**Screening crystals of space group Cm that contain phosphorus for a chosen bulk modulus**

We are looking among 11 crystals of space group Cm that contain phosphorus for one with a bulk modulus of 178 GPa, give or take 2 GPa. Each candidate is calculated separately with PBE in the unnamed code.

We already have the formation energy for all candidates from earlier calculations. Here they are.

| candidate | formation energy (eV/atom) |
|---|---|
| Al4As2PN | -0.55 |
| AlGa2B3P6 | -0.18 |
| In4As2PN | -0.05 |
| Ca2Be4As3P | -0.65 |
| Al2GaB3P6 | -0.21 |
| AlGaIn2AsP3 | -0.35 |
| Al6Sb3AsP2 | -0.31 |
| GaIn2P3 | -0.28 |
| In2SbP | -0.15 |
| AlIn3Sb2P2 | -0.19 |
| TaNb3As2P2 | -0.84 |

Among crystals of space group Cm that contain phosphorus, a higher formation energy has mostly gone with a lower bulk modulus in earlier results. That guides which candidate we try. The first calculation, for AlGaIn2AsP3, gives a bulk modulus of 65 GPa. Since that is too low, we choose TaNb3As2P2, with a lower formation energy of -0.84 eV/atom, and obtain 177 GPa. So this crystal is the one we were looking for.